Tuning the density of GaMo2C (P6_3/mmc) by biaxial strain in the (0001) plane

At which biaxial strain in the (0001) plane does GaMo2C (P6_3/mmc) reach a density of 8.645 g/cm³, within 0.020 g/cm³? We answer this with r2SCAN calculations in VASP 6.6.1. Only the settings -2.4, -1.2, 0, +1.2 and +2.4 % are available for runs.

First, at 0 %: 8.557 g/cm³. So far the result is too low. Given that stretching a crystal usually lowers its density, -1.2 % is the natural next step, and it gives 8.653 g/cm³. The target of 8.645 g/cm³ is thus met within the tolerance after two runs. For exactly 8.645 g/cm³, interpolation between runs suggests about -1.10 %.